The task is to find, among 8 crystals of space group P-6m2, one whose Young's modulus equals 328.5 GPa within 10.0 GPa. Each candidate is calculated in turn with UPET 0.3.1 at the PET-OMAD-S level. The formation energy of each candidate is known from earlier calculations and is listed in the following table.

\begin{tabular}{lr}
\hline
candidate & formation energy (eV/atom) \\
\hline
Zr5MoN6 & -1.653 \\
Pd2SnBi & -0.422 \\
Sn2SbBr & -0.273 \\
W3MoN4 & -0.364 \\
Y7GaN8 & -1.529 \\
HfTaCu2 & 0.237 \\
ScTi7 & 0.040 \\
TiNbIr6 & -0.661 \\
\hline
\end{tabular}

Among crystals of space group P-6m2, those with a higher formation energy have mostly been found to have a lower Young's modulus. The choice is guided accordingly.

1. The first candidate is W3MoN4, and its Young's modulus comes out as 312.4 GPa.
2. Too low a value calls for a lower formation energy, and Pd2SnBi, with -0.422 eV/atom, is calculated next, yielding 69.7 GPa.
3. The result for Pd2SnBi moved away from the target, contrary to the rule of thumb, so the formation energy is evidently not the only factor. The search is continued. Since the result is too low, a lower formation energy is required. The candidate Zr5MoN6 (-1.653 eV/atom) gives 329.6 GPa.

The target, 328.5 GPa, is met by this crystal, which is therefore the one sought.